Which of 8 crystals of three elements has a volume per atom of 16.756 Å³, within 0.300 Å³? Candidates are calculated one at a time, using PBE+D3(BJ) in VASP 6.6.1.

The mean atomic mass of all candidates is already at hand:

```
candidate  structure  mean atomic mass (u)
VBiSe4          P2/m                 95.97
Al4Se3S          R3m                 47.11
Mn3CrO8         R-3m                 28.73
VWS4           P-3m1                 60.50
Bi3As5O12         P1                 59.68
Cd2AsCl          R3m                 83.80
NbCrS4            Cm                 45.52
ZnSnS2            Cm                 62.05
```

For crystals of three elements, mean atomic mass and volume per atom tend to rise together. Earlier results show a higher mean atomic mass mostly paired with a larger volume per atom. This steers the choice.

Candidate one is Al4Se3S. Result: 23.702 Å³.

The result exceeds the target. So the search moves to a lower mean atomic mass, picking Mn3CrO8 (28.73 u). The result is 10.880 Å³.

The result is too low. Next is NbCrS4, with a higher mean atomic mass (45.52 u). It gives 16.858 Å³.

This crystal fits the requirement. No further candidates are needed.